I am looking for a crystal among 10 crystals of three elements whose mean nearest-neighbour distance is 2.468 Å, give or take 0.040 Å. Each candidate is calculated separately with MACE-MPA-0 in MACE. Known values of the mean atomic mass for all candidates:

```
candidate          mean atomic mass (u)
ZrTi5N6 (C2/m)                     34.6
ScSb5O12 (R-3m)                    47.0
Pb2SeS (Pmn2_1)                   131.4
AlB2Sb3 (Imm2)                     69.0
MnNi2Pt (Pmmm)                     91.9
ZrSnO4 (I4_1md)                    45.7
InSiPb (P6_3/mmc)                 116.7
YAl3N4 (Pm)                        28.2
TmYAg2 (Heusler)                  118.4
LuYN2 (P4/mmm)                     73.0
```

Earlier results for crystals of three elements show that those with a higher mean atomic mass mostly have a larger mean nearest-neighbour distance. I used this to guide the choice.

For InSiPb, the first candidate, I get 3.087 Å. Above the target, so next comes AlB2Sb3, whose mean atomic mass is lower at 69.0 u. It gives 2.363 Å. A straight line through the last two results puts the target at a mean atomic mass of about 75.9 u. Of the remaining candidates, LuYN2 comes nearest (73.0 u), and it gives 2.418 Å. The value lies below the target, which points to a higher mean atomic mass. The next candidate is MnNi2Pt, with 91.9 u, and it yields 2.578 Å. Search status: ended without a candidate. The guiding rule, applied to the results so far, places the wanted mean atomic mass between 73.0 u and 91.9 u. None of the candidates I have not yet tried lies in that window. For reference, the closest value I obtained was 2.418 Å, for LuYN2.